# Tuning the density of CaCu2Si2 (I4/mmm) by pressure

Which pressure gives CaCu2Si2 (I4/mmm) a density of 4.955 g/cm³, within 0.020 g/cm³? Runs with LDA in VASP settle it. Only 0, 2, 4, 6 and 8 GPa are available as settings for the runs.

The run at 0 GPa comes first and returns 4.835 g/cm³. The current result is too low. Because pressure raises the density, the step goes to 4 GPa. It gives 5.002 g/cm³. From a straight line through the last two points, the target lies at about 2.9 GPa. At 2 GPa, the nearest available setting, the run gives 4.921 g/cm³. The search ends without a match. 2 GPa and 4 GPa are adjacent settings whose results bracket 4.955 g/cm³, but neither is within the tolerance. Closest: 2 GPa, giving 4.921 g/cm³. A straight line between the two reaches the target near 2.8 GPa.